The task is to find, among 8 crystals that contain oxygen, one whose minimum direct gap equals 3.0 eV within 0.1 eV. Calculations with optB88-vdW in CP2K are done one candidate at a time. The structures used here come from an earlier relaxation with LDA.

The mean atomic mass requires no new calculation. The table shows it for every candidate.

| candidate | mean atomic mass (u) |
|---|---|
| BaCaHfTiO6 (I-4) | 50 |
| NaTi2BiO6 (P4mm) | 42 |
| K2Li8TaNbO10 (P1) | 26 |
| SbPO5 (C2/c) | 33 |
| MgSiO3 (R-3) | 20 |
| ZrTi2Pb3O9 (Pmm2) | 64 |
| InGaZnO4 (R3m) | 45 |
| BaSrHfTiO6 (Pmm2) | 55 |

For crystals that contain oxygen, earlier results indicate that the mean atomic mass and the minimum direct gap tend to move in opposite directions. This informs which candidate to try.

We begin with K2Li8TaNbO10. The result is 4.2 eV. This is too high. The next candidate should have a higher mean atomic mass. We take SbPO5, with a mean atomic mass of 33 u. It gives 3.0 eV. This is the crystal we were looking for.